**Finding the biaxial strain in the (001) plane that gives TaNb2N3 (Cm) a target density**

The question addressed here is what biaxial strain in the (001) plane gives TaNb2N3 (Cm) a density of 10.86 g/cm³, to within 0.02 g/cm³. Each step is a calculation with PET-OMAD-S, carried out in UPET. The available settings are limited to -2.4, -1.6, -0.8 and 0 %.

The first run, at 0 %, gives 10.61 g/cm³. The current value is too low, and stretching a crystal usually lowers its density. The search therefore continued with -0.8 %, which produced 10.73 g/cm³. From a linear estimate the target should lie at roughly -1.67 %. The run is made at -1.6 %, the closest available setting, and returns 10.85 g/cm³. This meets the target within the tolerance, and the search finished after three runs.